**Finding the biaxial strain in the (001) plane that gives NbWAsP3 (Cm) a chosen density of states near the Fermi level**

For NbWAsP3 (Cm), we search for the biaxial strain in the (001) plane that brings the density of states near the Fermi level to 0.434 states/eV per atom, allowing a deviation of 0.004 states/eV per atom. All runs use revPBE in GPAW 26.7.0. These calculations start from structures that had already been relaxed with PBEsol. Only the following settings are available for runs: -1.2, 0, +1.2 and +2.4 %.

We begin at 0 % and obtain 0.403 states/eV per atom. The value is below the target. With only one run we do not yet know the direction, so we try +2.4 % and obtain 0.454 states/eV per atom. The linear estimate from the last two runs is about +1.5 %. The nearest setting we can use is +1.2 %, and it yields 0.436 states/eV per atom. That is within the tolerance, and the search is complete.